# Density of SiGe2C (R3m) as a function of pressure

The aim is to find the pressure at which the density of SiGe2C (R3m) reaches 5.40 g/cm³, within 0.03 g/cm³. This is determined by calculations with PBE in GPAW. No settings other than 0, 4, 8 and 12 GPa are accessible to calculation.

The first run, at 0 GPa, gives 4.73 g/cm³. At this stage the result was too low. It is known that pressure raises the density. Accordingly, the search moved to 4 GPa, where the calculated value was 4.97 g/cm³.

A straight line through the last two runs reaches the target at about 11.2 GPa. The nearest available setting, 12 GPa, gives 5.42 g/cm³. This result lies within the tolerance, and the search ended.